This search concerns Al2GaAs2P (P3m1): which strain along [0001] under uniaxial stress gives a volume per atom of 22.784 Å³, within 0.010 Å³? Each run is a PBE calculation in GPAW 26.7.0. Only the settings -1, -0.5, 0, +0.5 and +1 % are available, so the search is limited to these values.

The search opens with a run at +1 %, which gives 22.922 Å³. The value so far is too high. Since stretching a crystal usually gives it more volume, we move to +0.5 %, which gives 22.852 Å³. A linear estimate based on the last two runs gives +0.01 %. Next is 0 %, the closest available setting, with a result of 22.781 Å³. The result matches the target within the tolerance, so we stop here.